In this example, the biaxial strain in the (11-20) plane is sought at which the volume per atom of K3I2Cl (P-3m1) reaches 39.112 Å³, within 0.100 Å³. The question is answered by calculations with r2SCAN in the unnamed code. Calculations can be run only at the following settings: -2.4, -1.2, 0, +1.2 and +2.4 %.

A value of 39.703 Å³ is found in the first run, which is made at 0 %.

So far the result is too high. It is known that stretching a crystal usually gives it more volume. Accordingly, -1.2 % is tried next, and 39.133 Å³ is obtained.

The result is close enough to the target, 39.112 Å³, and no further runs are needed. In total, two runs were made.